To find a crystal among 14 crystals of three elements whose density is 8.9 g/cm³, within 0.4 g/cm³, we run r2SCAN calculations in the unnamed code for one candidate at a time. The following table gives the known mean atomic mass for every candidate.

| candidate | structure | mean atomic mass (u) |
|---|---|---|
| AgAu5Sn6 | P-3m1 | 150.4 |
| Sc2AlCu | P4/mmm | 45.1 |
| La2YO2 | I4/mmm | 79.7 |
| Sc2GeSe | R-3m | 60.4 |
| Al2NiAg | Heusler | 55.1 |
| Ca4As2O | I4/mmm | 46.6 |
| AlGa2P3 | I-4m2 | 43.2 |
| GaIn3S4 | Cmmm | 67.8 |
| Cu3AsS4 | P-43m | 49.2 |
| Hf3CN2 | Cmcm | 95.9 |
| CaCu2P2 | I4/mmm | 45.8 |
| ZnSnF6 | R-3 | 37.3 |
| Hf2Al3Pd | R-3m | 90.7 |
| NaPt4Sb2 | R-3m | 149.5 |

For crystals of three elements, a higher mean atomic mass mostly goes with a higher density, as earlier results show. We use this to choose among the candidates. The search opens with AlGa2P3, whose density is 3.5 g/cm³. That falls short, so a crystal with a higher mean atomic mass is next. For Hf3CN2, with a mean atomic mass of 95.9 u, we find 13.4 g/cm³. Following a straight line through the previous two results leads to a mean atomic mass of about 71.9 u, so the next candidate is GaIn3S4, at 67.8 u. It gives 5.1 g/cm³. From a linear estimate based on the last two candidates, a mean atomic mass of about 80.7 u should meet the target. The nearest remaining crystal is La2YO2, with 79.7 u, and its result is 4.5 g/cm³. Against expectation, La2YO2 moved away from the target, a reminder that the mean atomic mass is only a rough guide. Since the result is too low, we move to Hf2Al3Pd, whose mean atomic mass of 90.7 u is higher. Its result is 8.9 g/cm³. This crystal is the one we were looking for, found after five runs.